# Search over strain along [0001] under uniaxial stress for a target minimum direct gap in AlIn6As3P4 (R3m)

Sought here is the strain along [0001] under uniaxial stress that gives AlIn6As3P4 (R3m) a minimum direct gap of 0.15 eV within 0.01 eV. The values come from LDA in SIESTA. Runs are possible only at -0.5, 0, +0.5 and +1 %.

With 0 % as the starting point, the value is 0.23 eV.

With the value above target and no direction yet known, a run at +0.5 % follows and yields 0.19 eV.

A straight line through the last two runs reaches the target at about +1.00 %. The nearest available setting, +1 %, gives 0.15 eV.

The target of 0.15 eV is met within the tolerance, and the search is complete after three runs.